Locating the pressure at which GaIn5Sb6 (P3m1) reaches a target lattice parameter a

GaIn5Sb6 (P3m1): the pressure is sought at which the lattice parameter a equals 4.41 Å within 0.01 Å. Runs use r2SCAN in VASP. Runs are available only at 0, 2, 4, 6 and 8 GPa.

The search begins at 0 GPa, with a result of 4.58 Å.

The last result was too high. Given that pressure usually shortens the lattice parameters, 2 GPa is chosen next. It yields 4.51 Å.

The last two runs, joined by a straight line, put the target near 4.9 GPa. The run at 4 GPa, the closest setting available, gives 4.46 Å.

By a linear estimate the target lies at about 6.0 GPa. The next run is at the nearest available setting, 6 GPa: 4.41 Å.

The target is 4.41 Å, and this result is within tolerance. The search ends after four runs.